For BeTe (wurtzite), the biaxial strain in the (0001) plane giving a band gap of 1.91 eV (within 0.02 eV) is determined by a series of PBEsol runs in VASP. No settings other than -2.25, -1.5, -0.75 and 0 % were considered in the runs.

The search is started at 0 %, which gives 2.10 eV. A value that is too high was obtained in the first run, which used the extreme setting. Only one side is therefore left, and -1.5 % is run next, giving 1.91 eV. With this, the tolerance is satisfied. In total, two runs were made.